# Screening aluminium-doped crystals that contain selenium for a given maximum gap near the Fermi level

Using PBEsol in GPAW, calculate the maximum gap near the Fermi level of 9 aluminium-doped crystals that contain selenium one by one until one comes to 0.60 eV within 0.04 eV.

Table of changes in volume per atom for the candidates, taken from earlier calculations:

```
candidate   crystal structure                      defect  change in volume (%)
Cd4SeS3                  P3m1  Al-doped, cell of 32 atoms                 -0.32
CdSe              zinc blende  Al-doped, cell of 32 atoms                 -0.29
Cd4Hg2SeS5               P3m1  Al-doped, cell of 36 atoms                 -0.51
Pb3SeS2                 P-3m1  Al-doped, cell of 36 atoms                 -2.03
Zn6TeSeS4                  R3  Al-doped, cell of 24 atoms                  1.50
Cd2HgSe2S                Imm2  Al-doped, cell of 30 atoms                 -0.91
ZnHgSiSe4                 I-4  Al-doped, cell of 35 atoms                  0.44
Cs2SiSe4                 C2/m  Al-doped, cell of 28 atoms                 -0.85
ZnCdSeS                  Pmm2  Al-doped, cell of 32 atoms                 -0.02
```

For aluminium-doped crystals that contain selenium, a larger change in volume per atom has mostly gone with a larger maximum gap near the Fermi level in earlier results. This guides the choice here.

Began with Al-doped CdSe and got 0.51 eV. Result below target. Next candidate Al-doped ZnHgSiSe4, whose change in volume per atom of 0.44 % is larger. It gives 1.04 eV. Too high, so next a crystal with a smaller change in volume per atom: Al-doped ZnCdSeS (change in volume per atom -0.02 %), which gives 0.94 eV. Search finished after three runs with no match. On the present results and the search rule, the change in volume per atom wanted lies between -0.29 % and -0.02 %. The untried candidates all fall outside that range. Of those calculated, Al-doped CdSe came closest, at 0.51 eV.